We look for the share of Ni replaced by Pt at which CoNi3 (Cu3Au type) has a lattice parameter a of 3.47 Å. A difference of 0.02 Å is allowed. The runs use PBEsol in the unnamed plane-wave code. We can only run the calculation at 0, 16.7, 83.3 and 100 %. No other settings are available.

We start at 100 %. The result is 3.83 Å. The first run already sat at an end of the range and came out too high. So the search can only move in one direction. We try 83.3 % next. It gives 3.78 Å. The last step went the right way, but not far enough. So we go on to 0 %. It gives 3.46 Å. This meets the target. The search is over after three runs. Between the runs, the exact value 3.47 Å lies at about 2.6 %.